At which biaxial strain in the (001) plane does the c-axis Drude plasma energy of Cu (fcc) reach 8.89 eV, to within 0.01 eV? Calculations with PBE in VASP 6.6.1 are used to find out. The choice of settings is limited to -1.6, -0.8, +0.8 and +1.6 %, and no further values can be calculated.

Starting at -0.8 %, we obtain 8.96 eV.

That is too high, and one run does not show which way to go, so a second run is made at +1.6 %. It gives 8.88 eV.

This is within the tolerance of the target, and the search is complete.